The question here is which of 14 crystals of space group Cm has a shear modulus of 109 GPa to within 3 GPa. We calculate the shear modulus candidate by candidate with MACE-MPA-0, using MACE 0.3.16. For reference, the table below lists the volume per atom of each candidate, taken from earlier calculations.

\begin{tabular}{lr}
\hline
candidate & volume per atom (Å³) \\
\hline
TiMoH & 11.6 \\
Al2SiGeO7 & 10.8 \\
Sc3Ga2InN6 & 11.1 \\
HfSiN2O & 14.3 \\
GaIn4Sb4P & 32.6 \\
B5AsP2N2 & 9.8 \\
Ta3Nb2VAsP5 & 15.5 \\
LuNb2AlO8 & 13.8 \\
Ga2B3P3N2 & 12.6 \\
Al4In2Sb3As3 & 28.2 \\
La2Al6AuPt & 20.7 \\
Si4GeSn & 24.7 \\
Al2GaAsP2 & 21.6 \\
Co2Ni4PtIrSi8 & 12.7 \\
\hline
\end{tabular}

Among crystals of space group Cm, a larger volume per atom has mostly gone together with a lower shear modulus in earlier results. This trend guides which candidate we try next. The first candidate is Al2GaAsP2, with a shear modulus of 42 GPa. Being below the target, this calls for a candidate with a smaller volume per atom. B5AsP2N2, at 9.8 Å³, gives 107 GPa. The result falls within the tolerance, so this is the crystal the search was after.